### Finding a crystal with a specified effective hole mass among crystals of space group P2_1/m

For 10 crystals of space group P2_1/m, the aim is to find one with an effective hole mass of 2.9 mₑ (tolerance 0.1 mₑ). The effective hole mass was obtained one candidate at a time, using PBEsol in VASP 6.6.1.

For each candidate, band gap is already known from earlier calculations and is listed here:

<table>
<tr><th>candidate</th><th>band gap (eV)</th></tr>
<tr><td>MgGeO2</td><td>2.087</td></tr>
<tr><td>CaPbF4</td><td>4.787</td></tr>
<tr><td>LaHO2</td><td>3.841</td></tr>
<tr><td>AlBiS3</td><td>1.379</td></tr>
<tr><td>GeSO3</td><td>3.137</td></tr>
<tr><td>BaCSIN</td><td>3.312</td></tr>
<tr><td>Sb4SeS5</td><td>0.967</td></tr>
<tr><td>Ba2HI2F</td><td>3.239</td></tr>
<tr><td>Y2Si2O7</td><td>5.189</td></tr>
<tr><td>ScTlSeS</td><td>0.474</td></tr>
</table>

Since earlier results for crystals of space group P2_1/m show that a larger effective hole mass is mostly found together with a larger band gap, the candidates were chosen accordingly.

1. The first candidate is Sb4SeS5, for which an effective hole mass of 1.4 mₑ is obtained.
2. As the result is below the target, GeSO3 was chosen next for its larger band gap (3.137 eV). This gives 1.5 mₑ.
3. The value is too low. A candidate with a larger band gap, Y2Si2O7 at 5.189 eV, was calculated next and yields 4.1 mₑ.
4. A linear estimate from the last two results places the target near a band gap of 4.242 eV. The closest remaining candidate is LaHO2, at 3.841 eV, which gives 2.9 mₑ.

The search therefore stops here, since this is the crystal that was sought.